Among 11 films that contain gallium, we searched for one with an ionisation energy of 5.5 eV, within 0.1 eV, calculating the ionisation energy with r2SCAN+D3(BJ) in GPAW 26.7.0 for one candidate at a time. The crystal structures had been relaxed with PBE before these calculations.

Prior calculations supplied the band gap for the candidates, which is tabulated as follows.

```
candidate            crystal structure                     film  band gap (eV)
Ga2O3(100)                        C2/m                   12.1 Å           2.59
Ga3Sb2P(100)                     I-4m2                    4.2 Å           0.84
Al5Ga5Sb4As6(11-20)                  –  10 Å, Sb at the surface           0.65
GaInAsP(11-20)                    P3m1                    8.3 Å           1.74
GaN(001)                     rock salt                    8.5 Å           0.59
LiGaSe2(11-20)                     R3m                    8.1 Å           1.71
Ga4BiSbP2(11-20)                     –   8 Å, Bi at the surface           1.20
Al2GaP2N(100)                    I-4m2                    7.3 Å           1.26
Ga2S3(11-20)                      R-3c                    6.2 Å           1.55
Al5Ga5As6P4(11-20)                   –   10 Å, P at the surface           1.15
GaAlN2(11-20)                     P3m1                    7.9 Å           2.52
```

Among films that contain gallium, a larger band gap had mostly gone with a higher ionisation energy in earlier results, and this was used to select the next candidate.

The calculation for GaAlN2(11-20), the first candidate, yielded 5.9 eV. This result was too high, so a crystal with a smaller band gap was taken next: GaInAsP(11-20), with 1.74 eV, gave 5.5 eV. This value fell within the tolerance, so the crystal was accepted and the search was concluded.